Selection of crystals of space group Immm that contain oxygen by maximum zone-centre phonon frequency without LO shift

This memo describes a search among 13 crystals of space group Immm that contain oxygen for one with a maximum zone-centre phonon frequency without LO shift of 678.64 cm⁻¹, within 20.00 cm⁻¹. Candidates are calculated one by one with SevenNet-0 in SevenNet.

Values of the bulk modulus from earlier calculations are available for all candidates and are tabulated below.

```json
[
  {"candidate": "Y2TaAs3O", "bulk modulus (GPa)": 92.6},
  {"candidate": "Sr2MnO3", "bulk modulus (GPa)": 76.0},
  {"candidate": "HfSi2SnO8", "bulk modulus (GPa)": 244.7},
  {"candidate": "ZrNb2O6", "bulk modulus (GPa)": 204.0},
  {"candidate": "TiNbV2O8", "bulk modulus (GPa)": 222.5},
  {"candidate": "Y2TaP3O", "bulk modulus (GPa)": 107.2},
  {"candidate": "ZrSi2SnO8", "bulk modulus (GPa)": 230.3},
  {"candidate": "Zr2NbO6", "bulk modulus (GPa)": 208.8},
  {"candidate": "HfSi2GeO8", "bulk modulus (GPa)": 253.9},
  {"candidate": "ZrHf3O8", "bulk modulus (GPa)": 192.3},
  {"candidate": "SiGe2SnO8", "bulk modulus (GPa)": 197.1},
  {"candidate": "TiSi2SnO8", "bulk modulus (GPa)": 231.4},
  {"candidate": "Hf2TiO6", "bulk modulus (GPa)": 232.7}
]
```

For crystals of space group Immm that contain oxygen, earlier results indicate that the maximum zone-centre phonon frequency without LO shift is mostly higher where the bulk modulus is higher. This trend is used to select the next candidate.

Starting with Zr2NbO6, the calculation yields a maximum zone-centre phonon frequency without LO shift of 534.75 cm⁻¹. To raise the result, the next crystal has a higher bulk modulus: HfSi2GeO8, at 253.9 GPa. Its calculation gives 922.31 cm⁻¹. A straight line through the last two results puts the target at a bulk modulus of about 225.5 GPa. Of the remaining candidates, TiNbV2O8 comes nearest (222.5 GPa), and it gives 689.82 cm⁻¹. This is the crystal that was sought, and the search ends.